Searching crystals that contain hafnium for a target heat capacity at 300 K

Among 13 crystals that contain hafnium, we seek one whose heat capacity at 300 K is 25.3 J/(K·mol of atoms), within 0.3 J/(K·mol of atoms). Calculations with PBEsol in VASP check the candidates one at a time.

Here are the candidates with their mean atomic mass, which is already known.

```
candidate            mean atomic mass (u)
ZrHf2B6 (R-3m)                         57
HfPtRuSi2 (I-4m2)                     106
Hf3TiNi4Sn4 (P-43m)                   108
HfAlCu2 (Heusler)                      83
HfAu (P4/nmm)                         188
HfIr3 (Cu3Au type)                    189
HfTaNbC3 (I4mm)                        81
HfS2 (P2_1/c)                          81
ZrHfSi2O8 (I-4m2)                      38
Hf3Ti (Cu3Au type)                    146
ZrHfN2 (P-6m2)                         74
HfInAg2 (Heusler)                     127
HfTeS (F-43m)                         113
```

Among crystals that contain hafnium, a higher mean atomic mass mostly goes with a higher heat capacity at 300 K, according to earlier results. The search uses this to pick the next candidate.

First up is HfS2, with a heat capacity at 300 K of 22.6 J/(K·mol of atoms). Too low. HfInAg2 has a higher mean atomic mass, namely 127 u, so it comes next. It gives 25.2 J/(K·mol of atoms). This crystal is the one that was sought, and the search stops.